The aim is to find the strain along [1-100] under uniaxial stress that brings the transverse strain of Si5Ge2SnC4 (P3m1) to 0.293 % within 0.050 %, using PBE calculations performed in VASP 6.6.1. The available runs are restricted to the settings -2.4, -1.2, +1.2 and +2.4 %.

The initial run is made at -2.4 % and gives 0.555 %.

The last value was too high. Because a crystal that is stretched in one direction usually shrinks across it, the search continued at +1.2 %, where the value is -0.256 %.

From the last two runs, a linear estimate puts the target at approximately -1.2 %. The next run is therefore at -1.2 %, the nearest setting available, and gives 0.283 %.

This lies within the tolerance, and the search is complete after three runs.